The aim is to find the strain along [001] under uniaxial stress at which NaBr (rock salt) has a mean nearest-neighbour distance of 3.000 Å, to within 0.001 Å. The runs use PBE in VASP. The available settings are 0, +1, +2 and +3 %, and no others.

Run one is at +1 % and yields 3.005 Å. That is too high. One run alone does not tell which way to go, so the next is at 0 %. It gives 3.011 Å. A linear estimate from the last two points puts the target near +1.8 %. We run the closest available setting, +2 %, and get 3.000 Å. This meets the target, and we stop.